This section searches for the pressure that brings the band gap of BaF2 (fluorite) to 9.34 eV, to within 0.03 eV, using HSE06@PBE calculations in GPAW. The calculations start from structures that had been relaxed beforehand with PBEsol. The choice is limited to 0, 4, 8 and 12 GPa, since these are the only settings at which runs can be made.

A first run is made at 12 GPa. It gives 9.49 eV.

The first run used a setting at one end of the available range, and its result was too high. Only settings on one side of it remain, so the next run uses 8 GPa, which gives 9.34 eV.

This is close enough to the target to fall within the tolerance, and the search finishes with two runs.